Searching crystals that contain calcium for one with the wanted shear modulus

Among 10 crystals that contain calcium, the aim was to find one whose shear modulus is 60 GPa, give or take 1 GPa. Each candidate was calculated in turn with SevenNet-0, using SevenNet 0.13.0.

From earlier calculations, the volume per atom of each candidate is as follows:

\begin{tabular}{lrr}
\hline
candidate & structure & volume per atom (Å³) \\
\hline
CaRuO3 & Cmcm & 11.51 \\
Ca2TiNbO6 & Pmm2 & 12.76 \\
CaLa2Cu2O6 & I4/mmm & 13.07 \\
CaMgSe2 & P4/mmm & 23.79 \\
CaAgAs & P-62m & 21.95 \\
Ca4Te3Se & Pm-3m & 31.41 \\
Ca2VCoO6 & P4/mmm & 11.00 \\
CaPbS2 & R-3m & 25.37 \\
Ca2Hg3Si & R-3m & 24.31 \\
Ca6Ge2SO & Fm-3m & 24.85 \\
\hline
\end{tabular}

Earlier results for crystals that contain calcium show that those with a larger volume per atom mostly have a lower shear modulus, and I used that to guide the choice.

The search began with CaPbS2, giving 28 GPa. With the result too low, I turned to Ca2VCoO6, which has a smaller volume per atom (11.00 Å³), and obtained 60 GPa. This crystal fits the target, so no further candidates needed checking.